Target for this search: a minimum direct gap of 6.07 eV, within 0.20 eV, among 10 crystals that contain sulfur. Candidates are calculated in turn with evGW0@r2SCAN in VASP. The crystal structures used here had been relaxed beforehand with PBEsol.

The mean atomic mass is already known for each candidate and is listed below.

| candidate | structure | mean atomic mass (u) |
|---|---|---|
| AgHS | Pmc2_1 | 47 |
| KHS | Pmc2_1 | 24 |
| HgSnS2 | P3m1 | 96 |
| NaHS | Pmc2_1 | 19 |
| LiHS | Pmc2_1 | 13 |
| Ca2MgS3 | Immm | 33 |
| Zn4Te2SeS | Cm | 78 |
| Ca2Hf2S3O3 | Fmm2 | 58 |
| HgPtS2 | P3m1 | 115 |
| Ca2Zr2S3O3 | Fmm2 | 41 |

For crystals that contain sulfur, earlier results indicate that minimum direct gap mostly falls where mean atomic mass is higher. The search uses this to pick candidates.

For the first candidate, Ca2MgS3, the minimum direct gap comes out at 5.39 eV. Too low. Next is NaHS, whose mean atomic mass of 19 u is lower, with a result of 6.08 eV. This crystal is the one that was looked for, and the search ends here.